Calculations with PBEsol in VASP were used to find the biaxial strain in the (001) plane at which the density of Hf5TiC2N4 (C2/m) is 12.402 g/cm³, within 0.010 g/cm³. The setting can only take the values 0, +0.5, +1 and +1.5 %.

Starting at 0 % gives 12.496 g/cm³. The last value is too high, and stretching a crystal usually lowers its density. The next setting is therefore +0.5 %, with a result of 12.401 g/cm³. The target was 12.402 g/cm³, and this result is within the tolerance, which ends the search.